**Volume per atom of HfTiMo2Si4 (Pmm2) as a function of pressure**

At which pressure does the volume per atom of HfTiMo2Si4 (Pmm2) reach 15.04 Å³, within 0.03 Å³? Calculations with r2SCAN in VASP 6.6.1 are used to find out. Runs can be done only at 0, 1.5, 3, 4.5 and 6 GPa, and at no other settings.

We start at 0 GPa, which gives 15.36 Å³.

The value so far is too high. Since pressure lowers the volume per atom, the next run uses 3 GPa, which gives 15.09 Å³.

That moved in the right direction, though not far enough. Going on to 4.5 GPa gives 14.96 Å³.

Between 3 GPa and 4.5 GPa, two adjacent settings, the result passes 15.04 Å³, yet neither one lands within tolerance. The nearest is 3 GPa, giving 15.09 Å³. A linear estimate places the crossing near 3.6 GPa.